The aim here is to find which of 11 crystals of space group Cm has a minimum direct gap of 2.178 eV within 0.080 eV, calculating the minimum direct gap with r2SCAN in GPAW for one candidate at a time. The following table gathers the formation energy of the candidates, taken from earlier calculations.

```
candidate   formation energy (eV/atom)
In2SiGeO7                        -2.14
Y2Sc3Al3N8                       -1.64
Ga3In2As5                        -0.42
Al4GaAs5                         -0.60
CaMg2CdTe4                       -1.05
ZnHgSnTe3                        -0.24
Cd5PbSe4S2                       -0.70
Zn4TeSeS2                        -0.81
Al3InO6                          -2.76
Pb4IBr7                          -1.14
Ta3SbN4O4                        -1.69
```

The choice of candidates was guided by a trend seen earlier for crystals of space group Cm: where the formation energy is higher, the minimum direct gap is mostly smaller.

For Ga3In2As5, the first candidate, the calculated minimum direct gap is 0.457 eV. As the result falls short of the target, Ta3SbN4O4, with a lower formation energy of -1.69 eV/atom, is calculated next and gives 2.881 eV. A straight line through the last two results puts the target at a formation energy of about -1.32 eV/atom. Of the candidates left, Pb4IBr7 comes nearest, at -1.14 eV/atom, and it gives 3.008 eV. That Pb4IBr7 moves the result away from the target shows that the formation energy is not the only factor at work, and the search carries on. Being too high, the result leads to Al4GaAs5, a candidate with a higher formation energy of -0.60 eV/atom. Its calculation gives 2.232 eV. This is the crystal that was sought, and the search ends here.